### Setting the density of Zn3Cd3Te5S (Cm) by varying the biaxial strain in the (001) plane

Which biaxial strain in the (001) plane gives Zn3Cd3Te5S (Cm) a density of 5.77 g/cm³, within 0.01 g/cm³? We address this with PBEsol calculations in VASP 6.6.1. Calculations are available only at -1.5, -1, -0.5 and 0 %.

At 0 %, the first calculation yields 5.70 g/cm³.

The current result is too low. It is known that stretching a crystal usually lowers its density. This points to -1 %, which yields 5.77 g/cm³.

With this result inside the tolerance, the search stops.